The goal was to identify which of 12 films that contain magnesium has an electron affinity of 3.582 eV to within 0.050 eV. For this purpose, the electron affinity was calculated with r2SCAN in the unnamed code, one candidate after another.

The candidates and their band gap, taken from earlier calculations, are summarised in the following table.

| candidate | crystal structure | film | band gap (eV) |
|---|---|---|---|
| Mg4Se3S(11-20) | P-6m2 | 8.9 Å | 2.9 |
| MgCdTe2(11-20) | P3m1 | 4.6 Å | 3.1 |
| Mg2CdSeS2(010) | Cmc2_1 | 7.1 Å | 3.0 |
| MgGeO3(0001) | R-3 | 13.9 Å | 4.6 |
| Mg2Ge(110) | antifluorite | 11.2 Å | 0.5 |
| MgSiO3(11-20) | R-3 | 4.7 Å | 4.5 |
| Mg2ZnHgO4(010) | Amm2 | 15.9 Å | 0.8 |
| Mg2Si(311) | antifluorite | 11.4 Å | 0.2 |
| Mg2Zn3TeSe4(11-20) | R3m | 8.2 Å | 2.6 |
| MgCdS2(11-20) | P3m1 | 6.1 Å | 3.1 |
| Mg5Zn5Te6S4(110) | – | 11 Å, S at the surface | 2.1 |
| Na4MgTe2Cl2(100) | I4/mmm | 11.8 Å | 2.1 |

Since earlier results for films that contain magnesium show that a smaller electron affinity is mostly found where the band gap is larger, the search was directed accordingly.

The search started with Na4MgTe2Cl2(100), whose electron affinity comes out as 2.355 eV.

The value falls short of the target, and we therefore selected Mg2Ge(110), whose band gap of 0.5 eV is smaller. Its calculation gives 3.565 eV.

With agreement within the tolerance, this crystal is the one sought, found after two runs.